For K6Si2O7 (P2_1/c), the question was at which pressure its lattice parameter a would equal 6.338 Å, within 0.030 Å. It was answered with MACE-MPA-0 calculations run in MACE. No runs were possible at settings other than 0, 4, 8 and 16 GPa.

The starting point was 0 GPa, where the value came out as 6.526 Å. The value so far was too high. Since pressure usually shortens the lattice parameters, the next run used 8 GPa, which gave 6.191 Å. From the last two runs, a linear estimate placed the target near 4.5 GPa. The closest setting that could be used was 4 GPa, where the value was 6.327 Å. That value was close enough to 6.338 Å, and the search stopped there, having taken three runs.